**The mean nearest-neighbour distance across crystals of space group F222 and the search for a target value**

The target is a mean nearest-neighbour distance of 2.6405 Å, within 0.0100 Å, among 12 crystals of space group F222. We evaluate the candidates singly with MACE-MPA-0 in MACE. We start from the mean atomic mass, which the table gives for each candidate.

| candidate | mean atomic mass (u) |
|---|---|
| ScVGe4 | 64.40 |
| HfMoSi4 | 64.46 |
| NbNiSi2Ge2 | 58.84 |
| ZrNiSi2Ge2 | 58.56 |
| HfVAl2Sb2 | 87.82 |
| HfWSi4 | 79.11 |
| GaIn3Te2S2 | 91.69 |
| TiTaSi2Ge2 | 71.71 |
| TiVSi2Ge2 | 50.04 |
| TiNbSi2Ge2 | 57.03 |
| TiTaSi4 | 56.86 |
| CuAuHg2Si2 | 119.64 |

The search draws on earlier results for crystals of space group F222, in which the mean nearest-neighbour distance is mostly larger where the mean atomic mass is higher.

The search starts with HfVAl2Sb2 and yields 2.8060 Å. The result exceeds the target. We therefore pick TiVSi2Ge2, whose mean atomic mass is lower at 50.04 u, and obtain 2.5598 Å. A linear estimate from the last two results suggests a mean atomic mass of about 62.42 u. Among those left, ScVGe4 is nearest, at 64.40 u. Its result is 2.6816 Å. From a linear estimate, the target lies at a mean atomic mass of about 59.55 u. Among the candidates left, NbNiSi2Ge2 is closest with 58.84 u, giving 2.6360 Å. This crystal meets 2.6405 Å, and the search concludes.